**Matching a set volume per atom for Ti3Al (P6_3/mmc) by varying the uniaxial strain along y**

This entry records a search for the uniaxial strain along y that brings the volume per atom of Ti3Al (P6_3/mmc) to 16.58 Å³, with a tolerance of 0.04 Å³. Each run uses PBE in the unnamed code. The settings open to calculation are limited to -1.37, -1.31, -1.15 and 0 %.

A first run at 0 % yields 16.69 Å³. At this stage the result is too high. It is known that stretching a crystal usually gives it more volume, so the search moved to -1.31 %, which gave 16.47 Å³. A linear estimate from the last two runs puts the target at roughly -0.655 %. The closest setting available is -1.15 %, and it gives 16.50 Å³. The search ends without a match. Settings -1.15 % and 0 % are neighbours whose results bracket 16.58 Å³, yet both fall outside the tolerance. Of the two, -1.15 % comes closest at 16.50 Å³. Linear interpolation puts the target at roughly -0.666 %.

Each calculation mentioned above appears in the following table, ordered as it was run.

| strain (%) | volume per atom (Å³) |
|---|---|
| 0 | 16.69 |
| -1.31 | 16.47 |
| -1.15 | 16.50 |